The question: which of 10 single layers has an electron affinity of 4.08 eV, within 0.09 eV? We calculate the electron affinity with PBE in GPAW 26.7.0, one candidate at a time. For the structures, we relied on a prior relaxation with PBEsol.

The table lists the band gap of each candidate, as known from earlier calculations.

```
candidate   band gap (eV)
HfS3                 1.06
CrGeTe3              0.23
Sb2Te2Se             0.72
NbReS4               1.36
Hf6Te5SeS6           0.27
GeBr2                2.34
InSbS3               1.44
MgTiO3               3.56
ZrSn2Se6             0.35
CaMgCl4              5.60
```

Among single layers, a larger band gap mostly goes with a smaller electron affinity, according to earlier results. That helps us pick the next candidate. Starting with MgTiO3, we get 1.60 eV. That is too low, so next we take a crystal with a smaller band gap: CrGeTe3, whose band gap is 0.23 eV. It gives 4.61 eV. The last two results, joined by a straight line, suggest a band gap of about 0.82 eV. Nearest among the rest is Sb2Te2Se with 0.72 eV, and it comes out at 4.02 eV. Close enough to 4.08 eV. This crystal is the one we were after.